### Exercise: screening crystals that contain gallium for a target minimum direct gap

The task is to find, among 17 crystals that contain gallium, a crystal with a minimum direct gap of 0.743 eV, within 0.100 eV. The minimum direct gap is computed for one candidate after another, using rev-vdW-DF2 in CP2K 2026.2. The geometries used here come from an earlier relaxation with PBE. We already have the mean atomic mass for each crystal. It is shown in the table.

```
candidate,structure,mean atomic mass (u)
Sc4Ga3BN8,Pm,31.99
Al4Ga3BN8,Pm,27.50
Ga3BSb4N8,Pm,51.19
Al3GaIn2P2N4,P1,41.52
Ga2InN3,Imm2,49.38
YGa5N6,C2/m,43.46
Ga3In4BN8,Pm,49.46
AlGa2BN4,Cm,29.16
Ga2InN3,R3,49.38
ScGaN2,Pna2_1,35.67
Ga2In3AsP4,R3m,68.27
Sc2GaInCd2O8,C2/m,44.80
Ga5InN6,R3,45.62
ScAl2GaN4,Pm,28.08
Ga4P3N,P-4m2,48.23
AgGaS2,I-42d,60.43
ScGaInN3,P-3m1,45.25
```

Among crystals that contain gallium, a higher mean atomic mass mostly goes with a smaller minimum direct gap. This is known from earlier results. It helps us choose the next candidate.

First we take Sc2GaInCd2O8. Its minimum direct gap is 1.825 eV.

This is too high. So we choose a crystal with a higher mean atomic mass: AgGaS2, with 60.43 u. It gives 0.737 eV.

The result agrees with the target 0.743 eV within the tolerance. The search ends with this crystal after two runs.